## Share of S replaced by Se required for a target density in LuS (rock salt)

The target is a density of 8.881 g/cm³ for LuS (rock salt), within 0.030 g/cm³, and the setting to be found is the share of S replaced by Se. All runs use PET-MAD-S 1.6 in UPET. Only the settings 0, 25, 50, 75 and 100 % can be used for the calculations.

At 75 %, the first calculation gives 9.361 g/cm³. That is above the target, but one point does not tell which way to go. A run at 25 % gives 9.057 g/cm³.

Going the same way, further than before, the run at 0 % gives 8.863 g/cm³. This is within the tolerance, so the search ends here after three runs.